Finding the pressure that gives CaTe (rock salt) a chosen band gap

Which pressure gives CaTe (rock salt) a band gap of 2.10 eV? A deviation of up to 0.03 eV is accepted. The band gap is calculated with HSE06 in PySCF. PBEsol was used for the relaxation that preceded these calculations. Only 0, 2, 4, 6 and 8 GPa are open to calculation.

We start at 0 GPa and get 2.25 eV. The result is too high, and the first run sat at the edge of the range. So only one direction is left. Running 4 GPa gives 1.95 eV.

Assuming a straight line through the last two runs, the target falls at about 2.0 GPa. The nearest setting, 2 GPa, gives 2.10 eV. The target is 2.10 eV, and this result lies within the tolerance. We stop here.